Question: at which share of O replaced by N does LiScBi2O7 (C2) reach a lattice parameter b of 7.9766 Å, to within 0.0090 Å? The answer comes from PBEsol calculations run in SIESTA. Runs exist for 0, 4.76, 7.14 and 14.29 % and for no other settings.

The search begins at 7.14 %, with a result of 7.8670 Å. Too low so far. To see which way the value moves, we add a run at 0 %, which gives 7.8102 Å. This step took the value further from the target, so the next run is at 14.29 %, on the opposite side. The result is 7.9828 Å. Done: 14.29 % gives 7.9828 Å, which meets the target of 7.9766 Å. In all, the search needed three runs. An interpolation between the runs puts the exact value of 7.9766 Å at about 13.91 %.

Here are all the runs described above, in the order they were made.

```
share replaced (%)   b (Å)
7.14                7.8670
0                   7.8102
14.29               7.9828
```